Target: a lattice parameter a of 3.637 Å for MgSi2 (R-3m), within 0.004 Å. The setting varied is share of Mg replaced by Al, and each run uses PBEsol in VASP. Only the following settings can be calculated: 0, 25, 50, 75 and 100 %.

The first run, at 75 %, gives 3.654 Å. The value is too high. With only one run the direction is unknown, so a second run follows at 100 %, giving 3.635 Å. That meets the target of 3.637 Å within the tolerance, and the search stops after two runs.